We look for the strain along [100] under uniaxial stress at which Y6ScInN8 (C2/m) has a minimum direct gap of 1.068 eV. A deviation of up to 0.006 eV is accepted. Each run is an r2SCAN calculation with GPAW. Runs are only possible at 0, +1.5, +3 and +4.5 %.

At 0 %, the first calculation gives 1.110 eV. Run one sat at the edge of the available settings. The value it gave was too high. So the search can only move one way from here. Next up is +1.5 %, which gives 1.086 eV.

A linear estimate from the last two points puts the target near +2.6 %. We run +3 %, the closest setting. It gives 1.058 eV. The target of 1.068 eV lies between the results for +1.5 % and +3 %. These two settings are neighbours. Neither result falls within the tolerance. The nearest is +3 %, at 1.058 eV. A linear estimate puts the matching setting at about +2.5 %.

All runs from this page are collected here. They appear in the order they were made.

```
strain (%),minimum direct gap (eV)
0,1.110
1.5,1.086
3,1.058
```